### Search among crystals of two elements for a chosen Debye temperature

Among 12 crystals of two elements, which has a Debye temperature of 301.80 K, within 20.00 K? To find out, we calculated the Debye temperature of one candidate at a time with r2SCAN in the unnamed plane-wave code.

We list below the mean atomic mass of all candidates, which is known beforehand.

```
candidate,structure,mean atomic mass (u)
Mg2Si,antifluorite,26
Ta2Co,I4/mcm,140
TiW2,I4/mmm,139
NiRu3,P-6m2,90
ZrTe,NiAs type,109
CuPt8,I4/mmm,180
Y2O3,P-3m1,45
CrPt4,I4/m,166
LaSb,rock salt,130
CdTe,wurtzite,120
Ag3Au,Cu3Au type,130
VO2,fluorite,28
```

The choice is guided by earlier results for crystals of two elements: those with a higher mean atomic mass mostly have a lower Debye temperature. The first candidate is CuPt8, whose Debye temperature comes out as 270.56 K. The value lies below the target. A crystal with a lower mean atomic mass is therefore next: Ta2Co, whose mean atomic mass is 140 u. It gives 312.22 K. That matches the target of 301.80 K, so this is the crystal sought, found after two runs.